I want to find the biaxial strain in the (010) plane at which the in-plane stress of Ga6SbAs3PN (Cm) reaches 0.68 GPa, within 0.10 GPa, using MACE-MPA-0 calculations in MACE 0.3.16. Runs are possible at -1, -0.5, +0.5 and +1 % and at no other setting.

First setting tried: -0.5 %. Result: -0.62 GPa.

The current value is too low, and more stretching needs more tensile stress. That points me to +1 %, which came out at 1.23 GPa.

Drawing a straight line through the last two points puts the target near +0.55 %. At +0.5 %, the nearest available, the result is 0.62 GPa.

That matches 0.68 GPa within tolerance. Done.